This section asks what pressure brings the volume per atom of TaVO5 (P2/m) to 12.338 Å³. A tolerance of 0.060 Å³ applies, and the calculations use PBEsol in VASP. The accessible settings are limited to 0, 5, 10 and 15 GPa.

The first setting tried is 15 GPa. It gives 11.100 Å³. The value so far is too low. It is known that pressure lowers the volume per atom. The next run therefore uses 5 GPa, which gives 11.796 Å³. Fitting a straight line through the last two runs suggests about −2.8 GPa. At 0 GPa, the nearest available setting, the value is 12.354 Å³. This lies within the tolerance of the target, and the search ends.